For As4SeS (Pc), the question was which pressure would bring the volume per atom to 21.008 Å³, within 0.100 Å³. Runs with r2SCAN+D3(BJ) in VASP 6.6.1 were made to settle it. Calculations were limited to the settings 0, 1, 2 and 3 GPa.

The first run, at 0 GPa, gave 22.060 Å³.

At this stage the value was too high. It is known that pressure lowers the volume per atom. The search therefore continued with 1 GPa, and the result was 21.440 Å³.

Drawing a straight line through the last two results, we estimated the target at about 1.7 GPa. We ran at 2 GPa, the nearest available setting, and obtained 20.947 Å³.

The result was close enough to 21.008 Å³, within the tolerance, and the search stopped here.

All runs from this exercise are collected in the following table in the order in which they were made.

```
pressure (GPa)  volume per atom (Å³)
0                             22.060
1                             21.440
2                             20.947
```